The aim is to identify which of 12 crystals of four elements has a bulk modulus of 113.31 GPa, within 7.00 GPa. The bulk modulus is calculated for one candidate at a time, using PBEsol in VASP.

Earlier calculations provide the formation energy for every candidate, as summarised in the following table.

| candidate | formation energy (eV/atom) |
|---|---|
| Sr2PtSO6 (C2/m) | −1.77 |
| Zn2BeCd3S6 (P3m1) | −0.68 |
| Ti2AlCuO6 (R3) | −2.67 |
| Sr2AgAuO4 (C2/m) | −1.61 |
| Sr2TiPbO6 (Fm-3m) | −2.48 |
| AlIn3Sb2P2 (Cmm2) | −0.13 |
| CdPb3Se2S2 (I4/mmm) | −0.50 |
| MgTiIn2N4 (P-6m2) | −0.50 |
| Ta2WMoP4 (Pmm2) | −0.80 |
| BeCd3TeSe3 (P3m1) | −0.50 |
| Na3CaBiSe4 (P-43m) | −0.81 |
| NaGa2AgTe4 (I-4) | −0.35 |

Among crystals of four elements, a higher formation energy has mostly been found together with a lower bulk modulus in earlier results, and the search is directed accordingly.

Na3CaBiSe4 is taken as the first candidate. The calculated bulk modulus is 33.12 GPa. The value lies below the target. The search therefore moves to Sr2PtSO6, whose formation energy of −1.77 eV/atom is lower, and obtains 70.05 GPa. Since the result falls short of the target, the next candidate should have a lower formation energy. Sr2TiPbO6, at −2.48 eV/atom, is selected and yields 152.68 GPa. After three runs, the workflow stops with no result in the required range. The selection rule, applied to the values computed so far, indicates a formation energy between −2.48 eV/atom and −1.77 eV/atom for the wanted crystal. None of the candidates not yet computed lies in this range. The value closest to it is 152.68 GPa, obtained for Sr2TiPbO6.